To find a formation energy of -0.3834 eV/atom, within 0.0900 eV/atom, among 11 crystals of space group I4/mmm, we evaluate the candidates one at a time with PBE in CP2K 2026.2.

The following table reports the mean nearest-neighbour distance of each candidate as known from earlier calculations.

```
candidate   mean nearest-neighbour distance (Å)
Sc2SO2                                    2.268
PbSb2As2O9                                2.047
MoSi2                                     2.610
CoNi2Si6                                  2.325
ZrGa3                                     2.773
Pd2Si                                     2.489
TaGa3                                     2.712
Ta2W                                      2.792
Y4Sb2O                                    2.725
Nb2O5                                     1.920
Li2Nb2PbO7                                2.060
```

The search draws on a trend among crystals of space group I4/mmm: in earlier results, those with a larger mean nearest-neighbour distance mostly show a higher formation energy.

For the first candidate, TaGa3, the calculation gives -0.1458 eV/atom. Too high, so we pick a crystal with a smaller mean nearest-neighbour distance. The choice is MoSi2, at 2.610 Å, which gives -0.4383 eV/atom. The search therefore ends with this crystal, after two runs.